### Finding the pressure that gives HfO2 (P4_2/nmc) a chosen basal-plane thermal expansion coefficient at 300 K

The target is a basal-plane thermal expansion coefficient at 300 K of 8.7 ×10⁻⁶/K for HfO2 (P4_2/nmc), with a tolerance of 0.1 ×10⁻⁶/K. Runs with PBEsol in VASP are made at different values of the pressure until it is met. The accessible settings are limited to 0, 2.5, 5 and 7.5 GPa.

Starting at 2.5 GPa, the calculation returns 8.0 ×10⁻⁶/K. The value so far falls short of the target. To find the direction, a second run is made at 5 GPa, which gives 7.5 ×10⁻⁶/K. The last two runs define a straight line that meets the target at roughly -1.0 GPa. The setting 0 GPa lies closest to this. It gives 8.7 ×10⁻⁶/K. This meets the target of 8.7 ×10⁻⁶/K within the tolerance. Three runs were needed in total.